Problem: which of 8 crystals that contain oxygen has a maximum atomic orbital moment of 0.024 μB, within 0.002 μB? The maximum atomic orbital moment is calculated for one candidate at a time with r2SCAN+SOC in VASP 6.6.1. These values were computed on structures relaxed beforehand with HSE06.

Here are the candidates together with their maximum atomic spin moment, taken from earlier calculations.

| candidate | structure | max. spin moment of an atom (μB) |
|---|---|---|
| Ba2RuBO6 | Fm-3m | 1.79 |
| Ba2AlRuO6 | Fm-3m | 1.90 |
| BaCaAlRuO6 | F-43m | 1.93 |
| Ca2ScRuO6 | Fm-3m | 2.04 |
| Mg2NiO3 | Immm | 1.61 |
| Ba2ScRuO6 | Fm-3m | 1.98 |
| MoO2 | fluorite | 1.81 |
| BaCaRuBO6 | F-43m | 1.81 |

Among crystals that contain oxygen, earlier results show that the maximum atomic orbital moment is mostly smaller where the maximum atomic spin moment is larger. This rule guides the search.

To start, we take Mg2NiO3, which gives 0.078 μB. To bring the value down, BaCaAlRuO6 is calculated (maximum atomic spin moment 1.93 μB, larger): 0.023 μB. Since this crystal meets the target, the search is complete after two runs.